Crystals of the CdI2 type: screening by bulk modulus

The question here is which of the 12 crystals of the CdI2 type comes to a bulk modulus of 197 GPa, to within 10 GPa. Calculations are done one candidate at a time, with PET-OMAD-S in UPET.

The table below lists the volume per atom of each candidate, taken from earlier calculations.

```
candidate,volume per atom (Å³)
SrGe2,24.7
V2B,11.1
NbRe2,15.4
BaSi2,24.6
NbMo2,16.0
Nb2Mo,16.7
W2C,12.4
BaPb2,36.5
CaSi2,20.7
NaGe2,23.4
LiAg2,16.0
Ag2F,14.3
```

The choice was guided by earlier results for crystals of the CdI2 type: where the volume per atom is larger, the bulk modulus is mostly lower.

The first candidate is BaSi2, with a bulk modulus of 52 GPa. To bring the value up, a candidate with a smaller volume per atom is needed. Ag2F, whose volume per atom is 14.3 Å³, gives 102 GPa. The value is below the target, so V2B is chosen for its smaller volume per atom of 11.1 Å³. Its result is 191 GPa. As this is close enough to the target of 197 GPa, no further crystals were examined.